Among 12 crystals of space group Amm2, one with a band gap of 0.907 eV, within 0.100 eV, is sought. Calculations use PBE in ABINIT, one candidate per run. For each candidate, the formation energy is available from earlier calculations. The values are as follows.

| candidate | formation energy (eV/atom) |
|---|---|
| NaLiMg2V2O8 | -2.4677 |
| Ta2VCN2 | -0.8631 |
| NbInPb2O6 | -1.7432 |
| Ta2MoCN2 | -0.7689 |
| NaNbO3 | -2.4765 |
| CsRbSr2Cl6 | -2.3415 |
| Ba2HfTiO6 | -3.2153 |
| BaZr2SnO6 | -2.8247 |
| Si3SnC4 | 0.1090 |
| YbScSb4 | -0.5376 |
| MgZn3S4 | -0.9589 |
| KNbO3 | -2.5157 |

Earlier results for crystals of space group Amm2 show that those with a higher formation energy mostly have a smaller band gap. This guides the choice of the next candidate.

First run: MgZn3S4, giving 2.174 eV.

The result is above target. Next is Si3SnC4, with a higher formation energy of 0.1090 eV/atom, giving 0.875 eV.

The target is met within the tolerance, and this crystal ends the search.